Which of 15 crystals of space group I-42d has a longitudinal speed of sound of 6.21 km/s, within 0.10 km/s? We calculate the longitudinal speed of sound with PET-MAD-S 1.6 in UPET, one candidate at a time. Each candidate's mean atomic mass is known in advance and appears in the table.

| candidate | mean atomic mass (u) |
|---|---|
| NaInS2 | 50.5 |
| CdSiAs2 | 72.6 |
| ZnSnSb2 | 106.9 |
| BSi2As | 35.5 |
| Ga2GeTe | 84.9 |
| CdPbP2 | 95.4 |
| ScInN2 | 46.9 |
| NaSbN2 | 43.2 |
| AgInTe2 | 119.5 |
| AgGaS2 | 60.4 |
| GaAgSe2 | 83.9 |
| Ge2SnN4 | 45.7 |
| NaGaS2 | 39.2 |
| CdSnSb2 | 118.7 |
| CdSnAs2 | 95.2 |

Earlier results for crystals of space group I-42d show that those with a higher mean atomic mass mostly have a lower longitudinal speed of sound. We can use this to guide our choice.

To begin, we take Ga2GeTe, which gives 4.19 km/s. Too low. The next candidate should have a lower mean atomic mass, so we take BSi2As, at 35.5 u, and get 7.58 km/s. From a linear estimate through the last two points, the target lay near a mean atomic mass of 55.5 u. The nearest candidate left was AgGaS2, with 60.4 u. Its result was 4.36 km/s. If the mean atomic mass and the result were linked by a straight line, the target would sit at about 46.1 u. We choose Ge2SnN4, whose mean atomic mass of 45.7 u is closest, and get 6.78 km/s. A linear estimate from the last two results suggests a mean atomic mass of about 49.2 u. Among the crystals still left, NaInS2 is nearest, at 50.5 u. Its result is 3.75 km/s. We are below the target, so we go to ScInN2, whose mean atomic mass of 46.9 u is lower. This gives 6.22 km/s. We are now close enough to the target of 6.21 km/s, and this crystal is the one we wanted.